The aim of this search is to find the biaxial strain in the plane normal to [001] at which the band gap of S (P3_221) reaches 1.58 eV, within 0.01 eV. Each run is a PBEsol calculation in the unnamed plane-wave code. The set of settings for which runs can be carried out is fixed to -4.45, -1.26, 0 and +0.71 %.

The first run, at −1.26 %, gives 1.78 eV. The value is too high. Since one run alone does not tell which direction lowers it, a second run follows at +0.71 %, giving 1.89 eV.

A straight line through the last two runs reaches the target at about −4.84 %. The nearest available setting is −4.45 %, which gives 1.59 eV. This value matches 1.58 eV within the tolerance, which ends the search.